At which pressure does Nb (bcc) reach a mean nearest-neighbour distance of 2.8086 Å, within 0.0060 Å? I worked this out with PET-MAD-S 1.6 calculations in UPET 0.3.1. Keep in mind that the calculations can only be done at 0, 4, 8 and 16 GPa.

The run at 0 GPa came first, with 2.8714 Å.

With the current value too high, and given that pressure usually brings the atoms closer together, the sensible next step was 8 GPa. It produced 2.8070 Å.

With that, the target of 2.8086 Å is met within the tolerance, and the search is done.

Interpolating between the runs, exactly 2.8086 Å would be reached at about 7.80 GPa.